This search looks for the biaxial strain in the (010) plane that brings the density of VW2CN2 (Cm) to 13.21 g/cm³ (tolerance 0.05 g/cm³). Calculations use PET-MAD-S 1.6 in UPET. The available settings are limited to -3, -1.5, 0, +1.5 and +3 %, and the answer must be sought among these.

Run 1 at +1.5 % gives 12.71 g/cm³. 0 % is the next setting to try, since the current value is too low and stretching a crystal usually lowers its density. It comes out at 12.97 g/cm³. Drawing a straight line through the last two points puts the target near −1.4 %. So next is −1.5 %: 13.24 g/cm³. That is within the tolerance, so the search stops here after three runs.